## How to pick, from crystals of space group Pmn2_1 that contain oxygen, a crystal with a chosen volume per atom

Our question: among 8 crystals of space group Pmn2_1 that contain oxygen, which one has a volume per atom of 11.57 Å³, to within 0.08 Å³? Each candidate is calculated separately with SevenNet-0 in SevenNet 0.13.0. Here is the mean atomic mass of each candidate, known before the search begins.

```
candidate,mean atomic mass (u)
LaYSc2O6,41.37
YTi2AgO6,38.85
YTi2CuO6,34.42
Li3VO4,16.97
YTi2AuO6,47.76
LaTaO4,63.98
LiYTi2O6,28.76
SiGeO4,27.45
```

A useful pattern from earlier results: among crystals of space group Pmn2_1 that contain oxygen, a higher mean atomic mass mostly comes with a larger volume per atom. We will use this as a guide.

To begin, we take LaYSc2O6, which gives 13.09 Å³.

Too high. The next candidate should have a lower mean atomic mass, so we take YTi2CuO6, at 34.42 u, and get 11.57 Å³.

This crystal matches the target closely enough, and the search is complete.